Finding the pressure that gives KNbO3 (R3m) a set density

Target: a density of 4.71 g/cm³ for KNbO3 (R3m), within 0.01 g/cm³. Calculations with r2SCAN+rVV10 in VASP 6.6.1 search over pressure. Available settings for runs: 0, 2, 4 and 6 GPa, and none in between.

A first calculation at 0 GPa yields 4.64 g/cm³. So far the result is too low, and pressure raises the density. The search therefore moves to 4 GPa: 4.77 g/cm³.

A linear estimate from the last two runs puts the target near 2.2 GPa. The closest setting, 2 GPa, yields 4.71 g/cm³. That is close enough to 4.71 g/cm³, within tolerance, so no further run is made.